Which of these 11 crystals of space group R-3m has a mean nearest-neighbour distance of 2.479 Å, within 0.020 Å? The mean nearest-neighbour distance is calculated with MACE-MPA-0 in MACE, one candidate at a time.

We already have the mean atomic mass for all candidates, as shown here:

```
candidate   mean atomic mass (u)
HfSn3Se4S4                  81.6
Zn12WMo                     76.0
SrCu4As2                    70.2
Ta3Fe3S8                    69.1
Sn2Pb3S5                   101.9
Sc2AsO                      45.2
Fe5Ni3Pt2                   84.5
Li2HCl                      12.6
Zr2V3N5                     40.5
Sc5PN4                      31.2
Hf2Ti2C3N                   62.8
```

The choice is guided by earlier results for crystals of space group R-3m, where the mean nearest-neighbour distance is mostly larger when the mean atomic mass is higher.

The first candidate is Hf2Ti2C3N, with a mean nearest-neighbour distance of 2.224 Å.

That is too low, so next comes a crystal with a higher mean atomic mass: Fe5Ni3Pt2, at 84.5 u. It gives 2.476 Å.

So this is the crystal we were looking for.